To find out at which pressure the minimum direct gap of Al3B5N8 (Pmm2) equals 2.973 eV within 0.008 eV, a series of rev-vdW-DF2 runs was made in Quantum ESPRESSO. Runs exist for 0, 1.5, 3, 4.5 and 6 GPa and for no other settings.

At 0 GPa, the first result is 2.643 eV. At the end of the range, the first run gave a value that is too low. That leaves settings on one side only. Next is 1.5 GPa, which gives 2.776 eV. The last step went the right way but not far enough, so the next run goes further, to 3 GPa. It gives 2.887 eV. Going by a straight line through the last two runs, the target should be at about 4.2 GPa. Running at the nearest setting, 4.5 GPa, gives 2.977 eV. That is within the tolerance, so the search stops here.

The table below lists every run from the text above, from first to last.

| pressure (GPa) | minimum direct gap (eV) |
|---|---|
| 0 | 2.643 |
| 1.5 | 2.776 |
| 3 | 2.887 |
| 4.5 | 2.977 |